**Which of the crystals that contain lead has the wanted shear modulus?**

The question here is which of 13 crystals that contain lead reaches a shear modulus of 48 GPa, give or take 3 GPa. We calculated the shear modulus one candidate at a time, using PET-OMAD-S in UPET 0.3.1. For each candidate, the volume per atom is known from previous calculations:

\begin{tabular}{lrr}
\hline
candidate & structure & volume per atom (Å³) \\
\hline
Si4PbC5 & P3m1 & 11.727 \\
Si5Pb3 & R3m & 26.827 \\
Sn2Pb2TeSe3 & P4/mmm & 28.837 \\
Mg2ZnPbTe4 & Cm & 32.321 \\
Cd2SnPb2Se5 & R3m & 25.441 \\
La2CdPb & Amm2 & 31.713 \\
Ni3Pb2O2 & R-3m & 15.536 \\
SnPb3Te4 & Pm-3m & 32.876 \\
Pt3Pb & Cu3Au type & 16.846 \\
SnPbO3 & cubic perovskite & 13.521 \\
PbTiO3 & cubic perovskite & 12.046 \\
GeSn2Pb4C & P-4m2 & 30.911 \\
CaPbTe2 & P4/mmm & 32.496 \\
\hline
\end{tabular}

Previous results for crystals that contain lead suggest that the volume per atom and the shear modulus tend to move in opposite directions: a larger volume per atom mostly means a lower shear modulus. We let this guide our choice. First we calculated GeSn2Pb4C: 12 GPa. This is too low, so next we tried a crystal with a smaller volume per atom: Cd2SnPb2Se5, whose volume per atom is 25.441 Å³. It gives 22 GPa. The value is below the target, so we picked Pt3Pb, which has a smaller volume per atom (16.846 Å³). Its result is 47 GPa. That is close enough, so this is the one.